We have 11 crystals of space group C2/m and want one with a volume per atom of 11.27 Å³, give or take 0.20 Å³. Each candidate gets its own r2SCAN calculation in VASP 6.6.1. The following table gives the known mean atomic mass of each candidate.

```
candidate   mean atomic mass (u)
ScAlO3                     23.99
Zr2HfCrN4                  58.62
YSc2In3N6                  50.61
Mg2HgC3N6                  30.77
Ge6Te2Se3S                 80.00
Mg2ZnO3                    27.00
Co2NiSe4                   70.35
Zr5HfN6                    59.89
Ta2Nb3N5                   71.07
CdHg2C3N6                  52.81
Al3NiPtRu                  72.63
```

Earlier data on crystals of space group C2/m suggest that the mean atomic mass and the volume per atom rise together: a higher mean atomic mass mostly comes with a larger volume per atom. The choice of candidates follows this.

We begin with Ge6Te2Se3S, which gives 23.36 Å³.

That is too high, so we pick a crystal with a lower mean atomic mass: ScAlO3, with 23.99 u. It gives 11.26 Å³.

This crystal fits the target, and the search finishes after two runs.